Finding the share of Al replaced by Ga that gives RbAlO2 (Fd-3m) the right band gap

Calculations with PBE in CP2K are used to track down the share of Al replaced by Ga at which the band gap of RbAlO2 (Fd-3m) comes to 3.271 eV, allowing a margin of 0.040 eV. The geometry of each crystal came from an earlier relaxation with PBEsol, a method other than the one used for the values here. Because runs can only be performed at 0, 25, 50, 75 and 100 %, the question comes down to choosing among these settings.

The first run, at 50 %, gives 3.119 eV. Since the value is too low and the direction is not yet known, a second run is made at 75 %. It yields 2.877 eV.

Fitting a straight line to the last two points puts the target near 34 %. At 25 %, the nearest setting available, the result is 3.290 eV. This result is close enough to the target of 3.271 eV, and the search stops.